Finding the pressure at which Ba2ZrSnO6 (P4/mmm) reaches a chosen volume per atom

Using LAMMPS 22 Jul 2025 with rigid-ion Morse, several runs were made to find the pressure at which Ba2ZrSnO6 (P4/mmm) has a volume per atom of 14.14 Å³, allowing a difference of 0.04 Å³. No settings other than 0, 3, 6 and 12 GPa can be used in the calculations.

The search starts at 0 GPa, where the result is 14.41 Å³.

Because pressure lowers the volume per atom, and the value at this point is too high, it makes sense to move to 3 GPa. This run gave 14.16 Å³. This result is close enough to the target of 14.14 Å³, and the search stops after two runs.